## Strain along [0001] under uniaxial stress and the uniaxial stress of Co3Ge2 (P-6m2): locating a target value

Find the strain along [0001] under uniaxial stress for which the uniaxial stress of Co3Ge2 (P-6m2) equals 4.8 GPa, within 0.5 GPa. The calculations use PBEsol and run in GPAW. The runs can be done at -1.5, -0.75, +0.75 and +1.5 %. No other settings are possible.

We start at -1.5 %. The result is -5.3 GPa. We have a value that is too low. It is known that more stretching needs more tensile stress. This points to -0.75 % as the next setting. That run gives -2.5 GPa.

By a linear estimate, the target is reached at about +1.21 %. We take +1.5 %, the nearest setting. The run gives 4.5 GPa. This is within the tolerance, so the search ends.